The question is at which pressure the mean nearest-neighbour distance of In2AsP (P-4m2) comes to 2.568 Å, within 0.002 Å. It is settled by GFN1-xTB calculations run in tblite. We can run at 0, 1, 2 and 4 GPa, nothing in between.

The first run, at 0 GPa, gives 2.595 Å. Current result too high, and pressure usually brings the atoms closer together, so the search moves to 2 GPa. Result: 2.568 Å. This is within the tolerance, so the search ends.